Here we search for one setting. What biaxial strain in the (110) plane brings the static permittivity of AlBN2 (P-4m2) to 9.92? We accept any result within 0.04. The runs use VASP with PBEsol. Runs are possible at -3, -1.5, 0, +1.5 and +3 %, and at no other setting.

Our starting point is 0 %. There the value is 9.67. Too low. We need a second point to see which way the value moves. At +3 % it is 10.27. From a straight line through the last two results, we expect the target near +1.3 %. The nearest setting on offer is +1.5 %. There we get 9.92. That meets the tolerance. No further runs are needed.

For reference, the next table repeats each run from the text above, in the sequence in which the runs were carried out.

```
strain (%)	static relative permittivity
0	9.67
3	10.27
1.5	9.92
```